The question is which pressure gives WGe2 (I4/mmm) a minimum optical phonon frequency of 175.2 cm⁻¹, to within 0.4 cm⁻¹, and it is answered by PBEsol calculations in GPAW. Calculations are available only at 0, 1.5, 3 and 4.5 GPa, so the answer has to be chosen from among these settings.

The first run, at 0 GPa, gives 172.2 cm⁻¹. We started at one end of the available settings, and the value there is too low. Only the settings on the opposite side can help, so the next run uses 3 GPa and yields 177.7 cm⁻¹. Drawing a straight line through the last two results, we expect the target near 1.6 GPa. We therefore run at 1.5 GPa, the closest available setting, and obtain 174.9 cm⁻¹. Since this lies within the tolerance of the target value, we stop here, having made three runs in total.